We want the biaxial strain in the (0001) plane at which WSeS (P-3m1) has a mean nearest-neighbour distance of 2.458 Å, give or take 0.001 Å. To find it we run PBE+D3(BJ) calculations with GPAW 26.7.0. We're limited here, because the only settings available for a run are -2, -1, 0, +1 and +2 %.

Beginning at +2 %, the result is 2.465 Å. What we have so far is too high. Physics helps here: stretching a crystal usually moves its atoms apart. Following that, the next setting is +1 %, and it gives 2.458 Å. That result is within the tolerance, and the search ends.